### Tuning the band gap of SiGe (Cm) through the biaxial strain in the (001) plane

This search aims to find the biaxial strain in the (001) plane at which SiGe (Cm) attains a band gap of 0.936 eV, to within 0.040 eV, using HSE06 calculations in VASP 6.6.1. The calculations start from structures that had already been relaxed with PBE. Only the settings 0, +1, +2 and +3 % were available for the calculations, and any answer must be drawn from them.

A first calculation at +1 % gives 1.038 eV. Since the value is too high and one point gives no direction, we try +2 % next, which yields 0.845 eV. Neither +1 % nor +2 % meets the target within the tolerance, even though these neighbouring settings give results on either side of 0.936 eV. The smaller deviation belongs to +2 %, which gives 0.845 eV, while a straight line between the two results reaches the target near +1.5 %.